This search targets a maximum zone-centre phonon frequency without LO shift of 967 cm⁻¹ (within 30 cm⁻¹) among 11 crystals of two elements. I calculate candidates one by one with PBEsol in the unnamed code. For guidance, the table below gives the known mean atomic mass of each candidate.

| candidate | structure | mean atomic mass (u) |
|---|---|---|
| CeB6 | Pm-3m | 29.28 |
| V5Au | Cmmm | 75.28 |
| Co7Ni2 | P-31m | 58.88 |
| SrSi2 | R-3m | 47.93 |
| ZnSe | rock salt | 72.18 |
| TaW3 | Cu3Au type | 183.12 |
| ReW3 | P2/m | 184.43 |
| AlW | Cmmm | 105.41 |
| TiW2 | Fmmm | 138.52 |
| BeO | P4_2/mnm | 12.51 |
| VMo7 | P4/mmm | 90.32 |

Since earlier results for crystals of two elements mostly pair a higher mean atomic mass with a lower maximum zone-centre phonon frequency without LO shift, I use the mean atomic mass to pick which candidate to try.

1. For the first candidate, Co7Ni2, the calculation gives 282 cm⁻¹.
2. Since the value is too low, the next candidate should have a lower mean atomic mass. I take BeO (12.51 u), which yields 968 cm⁻¹.

The value agrees with 967 cm⁻¹ within the tolerance, so this crystal is the answer to the search.